Finding the biaxial strain in the (110) plane that gives KMgSb (P4/nmm) a chosen minimum direct gap

We want the biaxial strain in the (110) plane at which KMgSb (P4/nmm) has a minimum direct gap of 1.28 eV, with a tolerance of 0.01 eV. Each run is a PBEsol calculation in Quantum ESPRESSO. Before these calculations, the structures had been relaxed with LDA, which is a different method. For this question, the set of allowed settings is fixed: -4.5, -3, -1.5 and 0 %.

We start at 0 %. The result is 1.35 eV.

The result of the first run, made at the edge of the range of settings, was above the target. This leaves settings on one side only. Of these, −3 % is run next, with the result 1.28 eV.

This lies within the tolerance around the target, and the search is complete after two runs.